# Al2AsP (R3m): biaxial strain in the (0001) plane required for a specified volume per atom

For Al2AsP (R3m), the biaxial strain in the (0001) plane is varied until the volume per atom reaches 22.5 Å³ within 0.1 Å³. All runs use PBE in GPAW 26.7.0. Runs are available only at the following settings: 0, +1, +2 and +3 %.

The initial run is made at 0 % and gives 22.2 Å³. It is known that stretching a crystal usually gives it more volume. As the value so far is too low, +1 % is the appropriate next setting. It yields 22.5 Å³. The target of 22.5 Å³ is met within the tolerance after two runs.